Finding the biaxial strain in the (0001) plane that gives PdTe2 (CdI2 type) a chosen mean nearest-neighbour distance

For PdTe2 (CdI2 type), I searched for the biaxial strain in the (0001) plane that gives a mean nearest-neighbour distance of 2.7082 Å within 0.0020 Å, using calculations with PBEsol in the unnamed plane-wave code. The settings available to me were -2.4, -1.2, 0, +1.2 and +2.4 %, and no others.

At −2.4 %, where I began, the value came out as 2.6802 Å. The value so far was too low. Since stretching a crystal usually moves its atoms apart, I moved to −1.2 %, which gave 2.6880 Å. Using the last two runs for a linear estimate, I expected the target at roughly +1.9 %. At +2.4 %, the closest setting I had, the result was 2.7192 Å. A straight line through the last two runs reaches the target at about +1.1 %. The nearest setting I could use was +1.2 %, and it gave 2.7077 Å. The result is within the tolerance, which ended the search after four runs.